Calculations with MACE-MPA-0, performed in MACE 0.3.16 for one candidate at a time, are used to find which of 14 crystals that contain strontium has a longitudinal speed of sound of 5.963 km/s to within 0.100 km/s. For all candidates, the mean atomic mass is available in advance, as shown below.

| candidate | mean atomic mass (u) |
|---|---|
| SrGe2PbO6 (R-3m) | 53.6 |
| SrZn2SbAs (P3m1) | 83.0 |
| SrHfZnCd3Sb4 (Pm) | 115.6 |
| SrLi4Se2I2 (P4/mmm) | 58.6 |
| Sr3Zr2SnO9 (P4/mmm) | 47.2 |
| NaSrSn2O6 (Cmmm) | 44.4 |
| Sr2TaRuO6 (P4/mmm) | 55.3 |
| Sr2CaPbO (P4/mmm) | 87.7 |
| Rb5Sr2As3 (I4/mmm) | 82.7 |
| Sr3HfSn2O9 (P4/mmm) | 54.9 |
| KSrNbSbO6 (F-43m) | 43.7 |
| Sr2TiMoS6 (I4/m) | 51.1 |
| BaSrZrTiO6 (Pmm2) | 46.0 |
| BaSr2Ti3O9 (P3m1) | 40.0 |

Among crystals that contain strontium, a higher mean atomic mass has in earlier results mostly gone with a lower longitudinal speed of sound, and the selection is guided accordingly.

For SrLi4Se2I2, the first candidate, the longitudinal speed of sound comes out as 3.329 km/s. This is too low, so a crystal with a lower mean atomic mass is taken next. The choice is BaSr2Ti3O9, with a mean atomic mass of 40.0 u, and it gives 6.181 km/s. A linear estimate from the last two results places the target near a mean atomic mass of 41.4 u. The nearest remaining candidate is KSrNbSbO6, with 43.7 u, which yields 5.928 km/s. This crystal therefore meets the target of 5.963 km/s, and the search concludes after three runs.